# Finding the biaxial strain in the (0001) plane that gives ScInO3 (R32) a target band gap

At which biaxial strain in the (0001) plane does the band gap of ScInO3 (R32) reach 2.43 eV, within 0.02 eV? We answer this with LDA calculations in FLEUR. The crystal structures were relaxed beforehand with a different method, PBEsol. Our choice is restricted to 0, +1, +2 and +3 %, because these are the only settings at which a run can be done.

At +2 %, the starting point, the result is 2.58 eV. Since the result is too high and one run gives no direction, we add a run at +3 %. It gives 2.42 eV. That is within the tolerance, and the search ends here.